### Finding the shear strain between [11-20] and [1-100] that gives SiC (wurtzite) a chosen minimum direct gap

For SiC (wurtzite), we look for the shear strain between [11-20] and [1-100] that brings the minimum direct gap to 3.69 eV, allowing a tolerance of 0.01 eV. Each run is a PBEsol calculation in the unnamed code. The settings open to us are limited to 0, +2.25, +4.5 and +6.75 %, so only these can be considered.

We begin at 0 %, which gives 3.86 eV. Too high at the first, end-of-range setting. That leaves settings on one side only. The next, +4.5 %, gives 3.69 eV. The result is within the tolerance of the target value, so no further runs are needed. In total the search took two runs.